The aim is to find which of 11 crystals that contain niobium has a density of 6.59 g/cm³, within 0.20 g/cm³. The density is calculated for one candidate at a time with PBEsol in the unnamed plane-wave code. For each candidate, the mean atomic mass is available in advance:

```
candidate       structure  mean atomic mass (u)
Nb3AlRu2           P4/mmm                    85
Ti2TaNbRu4         P4/mmm                    97
NbVO4                Cmmm                    35
NbBiO4              P-4m2                    61
Nb5WMo4            P4/mmm                   103
HfNbAl3C4           P-6m2                    44
NbW2Si6              Fmmm                    70
Nb3Ni          Cu3Au type                    84
Nb3W               P4/mmm                   116
Nb5CN4               I4/m                    53
Nb3Ru3Si2GeSn          Pm                    83
```

To steer the search, the trend from earlier results for crystals that contain niobium is used. Where the mean atomic mass is higher, the density is mostly higher as well.

The first candidate is Nb3W, with a density of 11.34 g/cm³. Above target. Next is Nb5CN4, chosen for its lower mean atomic mass (53 u), with the result 8.32 g/cm³. The result is too high, so the next candidate has a lower mean atomic mass: NbVO4, at 35 u. It gives 5.35 g/cm³. Fitting a straight line to the last two points gives a target mean atomic mass near 43 u. HfNbAl3C4, with 44 u, is the nearest candidate left and gives 6.52 g/cm³. This crystal is the one that was looked for, and the search ends here.